### Searching among crystals that contain titanium for a chosen density

Task: among 10 crystals that contain titanium, locate one whose density lies within 0.1 g/cm³ of 7.5 g/cm³. Each candidate gets its own SevenNet-0 calculation in SevenNet 0.13.0.

We already have the mean atomic mass of each candidate, listed here:

<table>
<tr><th>candidate</th><th>mean atomic mass (u)</th></tr>
<tr><td>TiNbCo2 (Pmm2)</td><td>64.66</td></tr>
<tr><td>Ti2TaNbB8 (Pmmm)</td><td>38.01</td></tr>
<tr><td>TiNbC2 (R-3m)</td><td>41.20</td></tr>
<tr><td>TiV3O8 (P2/m)</td><td>27.39</td></tr>
<tr><td>TiAl2Co (I4/mmm)</td><td>40.19</td></tr>
<tr><td>TiSiC2 (Pmc2_1)</td><td>24.99</td></tr>
<tr><td>HfTiTaRuO8 (P-1)</td><td>53.03</td></tr>
<tr><td>HfTi4N5 (Immm)</td><td>44.00</td></tr>
<tr><td>ZrTiO4 (Pmmm)</td><td>33.85</td></tr>
<tr><td>TiAl2Ir (I-4m2)</td><td>73.51</td></tr>
</table>

The choice follows a trend from earlier results: in crystals that contain titanium, the mean atomic mass and density mostly rise together, so a higher mean atomic mass points to a higher density.

Starting candidate TiV3O8. Result: 4.4 g/cm³. Below target, so a higher mean atomic mass is next: HfTiTaRuO8 (53.03 u) gives 7.5 g/cm³. This is the crystal we want, and the search ends.